## TiSe2 (single layer): adjusting share of Ti replaced by Zr to obtain a required maximum zone-centre vibration frequency

The maximum zone-centre vibration frequency of TiSe2 (single layer) is to be brought to 279.05 cm⁻¹, within 3.00 cm⁻¹, by adjusting the share of Ti replaced by Zr. All runs use RPBE in the unnamed plane-wave code. The runs were restricted to 0, 33.3, 66.7 and 100 %, and no other settings can be evaluated.

The run at 33.3 % returns 272.60 cm⁻¹. This is too low. As a single run does not show which direction to take, a second run is made at 0 %. It gives 288.24 cm⁻¹. The search ends without a suitable setting. Settings 0 % and 33.3 % are adjacent and bracket the target of 279.05 cm⁻¹, but both results fall outside the tolerance. Of the two, 33.3 % comes closest, at 272.60 cm⁻¹. A straight line between them would meet the target near 20 %.